## Biaxial strain in the (001) plane as a means to set the strain normal to the plane of TiBr4 (C2/c)

At which biaxial strain in the (001) plane does the strain normal to the plane of TiBr4 (C2/c) come to 1.0 %, within 0.1 %? This is answered with PET-MAD-S 1.6+D3(BJ) in UPET. Runs are available only at -2.4, -1.2, +1.2 and +2.4 %.

Starting at +1.2 %, the value is -0.4 %.

The next run uses -2.4 % and gives 1.0 %. This choice follows from the last result, which was too low, and from the fact that a crystal that is stretched in a plane usually gets thinner across it.

This is within the tolerance. The search ends here.